Calculations with PET-MAD-S 1.6 in UPET are used to identify which of 12 crystals of space group I4/m that contain oxygen has a volume per atom of 9.72 Å³, within 0.08 Å³. The candidates are treated one at a time.

The mean atomic mass of each candidate is already known and is listed below.

```
candidate  mean atomic mass (u)
Sc2ZnSiO6                  27.9
Sr2HfTiO6                  49.8
Sr2TiSnO6                  43.8
Ba2CaWO6                   59.5
La2ScAlO6                  44.6
TiSnPb2O6                  67.7
CuWPb2O6                   75.8
Sr2MgWO6                   47.9
MgCd2WO6                   52.9
Ca2NbSnO6                  38.8
Sr2ZrTiO6                  41.0
Sr2PtTeO6                  59.4
```

The choice is guided by earlier results for crystals of space group I4/m that contain oxygen, in which those with a higher mean atomic mass mostly also have a larger volume per atom.

The search begins with Ca2NbSnO6, which gives 12.55 Å³. The result lies above the target. Moving to a lower mean atomic mass, the next candidate is Sc2ZnSiO6, at 27.9 u, and it gives 9.71 Å³. The search is complete, since this crystal meets the target, 9.72 Å³.